Target: a formation energy of -0.219 eV/atom, within 0.040 eV/atom. Candidates: 12 crystals of space group Pmmn. Method: PBEsol in VASP 6.6.1, one candidate per run. The following table gives the mean atomic mass of each candidate, known before the search.

| candidate | mean atomic mass (u) |
|---|---|
| WSiGe | 94.9 |
| CrAl2N3 | 24.7 |
| Al2GaN3 | 27.6 |
| Ti2NbN3 | 38.4 |
| LiCuAsCl | 45.2 |
| Zr3HfSi4 | 70.6 |
| Au3Bi | 200.0 |
| AgAu | 152.4 |
| KAgBr2 | 76.7 |
| K3AuSi4 | 53.3 |
| NbNi3 | 67.2 |
| GaInSb2 | 107.0 |

The search is guided by earlier results for crystals of space group Pmmn, in which a higher mean atomic mass mostly came with a higher formation energy.

1. Run 1: Au3Bi, with a formation energy of 0.002 eV/atom.
2. Since the value is above the target, the search moves to a lower mean atomic mass. AgAu, at 152.4 u, yields -0.043 eV/atom.
3. The result exceeds the target. Next comes GaInSb2, whose mean atomic mass is lower at 107.0 u. Result: 0.117 eV/atom.
4. Contrary to the rule of thumb, GaInSb2 lies further from the target. Factors other than the mean atomic mass play a part. The search goes on. Since the value is above the target, the search moves to a lower mean atomic mass. KAgBr2, at 76.7 u, yields -1.082 eV/atom.
5. Fitting a straight line to the last two points places the target near a mean atomic mass of 98.5 u. WSiGe, with 94.9 u, is nearest among those left and yields -0.222 eV/atom.

The crystal meets the criterion, so no further candidate is needed. Total: five runs.